Calculations with HSE06@PBE in GPAW 26.7.0 determine the minimum direct gap of 9 crystals of space group I4/mmm that contain nitrogen, one at a time, until one comes to 1.32 eV, within 0.10 eV. All calculations use crystal structures relaxed previously with PBEsol. For each candidate, the mean atomic mass is known in advance:

```
candidate	mean atomic mass (u)
Ba2ZnN2	74
Sr2ZnN2	54
Ca2ZnN2	35
Zr2N2O	45
Sr2HgN2	81
Li2CN2	11
Al2GaN3	28
Ca2BeN2	23
Al3InN4	31
```

The choice among crystals of space group I4/mmm that contain nitrogen is guided by earlier results. Within crystals of space group I4/mmm that contain nitrogen, a higher mean atomic mass mostly comes with a smaller minimum direct gap. Ca2ZnN2 comes first and gives a minimum direct gap of 2.03 eV. The target lies below this value, so Zr2N2O, at a higher mean atomic mass of 45 u, is calculated next: 3.30 eV. Contrary to the rule, Zr2N2O leads away from the target. The mean atomic mass alone does not decide the outcome, and the search continues. Since the value is above the target, Ba2ZnN2 is chosen for its higher mean atomic mass of 74 u. Its result is 1.26 eV. This crystal meets the target of 1.32 eV, so the search stops here.